The task is to find the strain along [100] under uniaxial stress at which YRu2ReSi2 (Cmmm) has a density of 8.928 g/cm³, give or take 0.010 g/cm³. We use PBE in VASP and try one setting after another. Only -2, -1, 0, +1 and +2 % are available as settings for the runs, and any answer must be chosen from among them.

A first run at 0 % gives us 9.000 g/cm³. With a value that is too high, we can use what physics tells us to pick the next setting. In this case stretching a crystal usually lowers its density, which points toward +1 %, and that setting gives 8.951 g/cm³. We moved the right way, but the target has not been reached yet. The next run, further on at +2 %, gives 8.901 g/cm³. The target 8.928 g/cm³ lies between the results for +1 % and +2 %, which are neighbouring settings, yet neither result falls within the tolerance. The closer of the two is +1 %, with 8.951 g/cm³. A straight line between the two results would reach the target at about +1.5 %.

The following table sums up each run discussed so far, starting with the earliest.

```json
[
  {"strain (%)": 0, "density (g/cm³)": 9.000},
  {"strain (%)": 1, "density (g/cm³)": 8.951},
  {"strain (%)": 2, "density (g/cm³)": 8.901}
]
```